The share of N replaced by C is sought at which Nb2N (P-31m) has a volume per atom of 13.480 Å³ within 0.030 Å³. Each run is a PBEsol calculation in GPAW. The accessible settings are limited to 0, 33.3, 66.7 and 100 %.

First run: 0 %, with 13.123 Å³. The first run sat at one end of the settings and fell short of the target. Only one side is left to search, so 33.3 % comes next, with 13.278 Å³. A linear estimate from the last two runs puts the target near 77 %. The closest setting available is 66.7 %, which gives 13.495 Å³. The result is within the tolerance, so the search stops here, after three runs.